For MgSe (wurtzite), I searched for the share of Se replaced by S that gives a Debye temperature of 320.4 K within 6.0 K, using PBEsol in VASP 6.6.1. The setting can only take the values 0, 33.3, 50, 83.3 and 100 %.

A first run at 100 % yields 347.8 K.

Too high at the extreme setting means the remaining settings are all on one side. The next run uses 83.3 % and returns 321.6 K. The target was 320.4 K, and this result is within the tolerance, which ends the search.